Exercise: finding a target maximum zone-centre phonon frequency without LO shift among crystals that contain lead

Using UPET with PET-MAD-S 1.6, we calculate the maximum zone-centre phonon frequency without LO shift of 10 crystals that contain lead, one at a time, looking for a value of 205.53 cm⁻¹ within 10.00 cm⁻¹. Each candidate is listed below together with its mean atomic mass, which is known in advance.

<table>
<tr><th>candidate</th><th>mean atomic mass (u)</th></tr>
<tr><td>SnPb4Se5 (I4/mmm)</td><td>134.2</td></tr>
<tr><td>LiPbF3 (cubic perovskite)</td><td>54.2</td></tr>
<tr><td>MgPbTeSe (Pmm2)</td><td>109.5</td></tr>
<tr><td>LiPbN (P4_2/mmc)</td><td>76.0</td></tr>
<tr><td>ZnSn2Pb3Se6 (P4mm)</td><td>116.5</td></tr>
<tr><td>Pb2SbBr (P3m1)</td><td>154.0</td></tr>
<tr><td>Cu2AgPb (F-43m)</td><td>110.5</td></tr>
<tr><td>K2PbIF6 (Fm-3m)</td><td>52.6</td></tr>
<tr><td>ZnPbTeSe (P3m1)</td><td>119.8</td></tr>
<tr><td>Pb2Bi2Te5 (Cm)</td><td>163.4</td></tr>
</table>

Among crystals that contain lead, a higher mean atomic mass has mostly gone with a lower maximum zone-centre phonon frequency without LO shift in earlier results. This helps us decide which candidate to try. Our first candidate, ZnPbTeSe, gives 183.56 cm⁻¹. To bring the value up, we pick a crystal with a lower mean atomic mass: ZnSn2Pb3Se6, at 116.5 u. This gives 207.98 cm⁻¹. This crystal meets the requirement, so no further candidates need to be checked.